Let us find the biaxial strain in the (001) plane at which TaGa3 (I4/mmm) reaches a volume per atom of 15.671 Å³, to within 0.040 Å³. We try settings one at a time, calculating each with VASP at the PBEsol level. For this exercise, a calculation can be done at -1.2, 0, +1.2 and +2.4 %, but not in between or beyond these values.

At 0 %, the first calculation gives 15.396 Å³. The value so far is too low. Since stretching a crystal usually gives it more volume, the next setting should be +2.4 %. It gives 15.945 Å³.

A linear estimate from the last two runs puts the target at roughly +1.2 %. The nearest setting we can use is +1.2 %, which gives 15.672 Å³. This meets the target of 15.671 Å³ within the tolerance, which took three runs in all.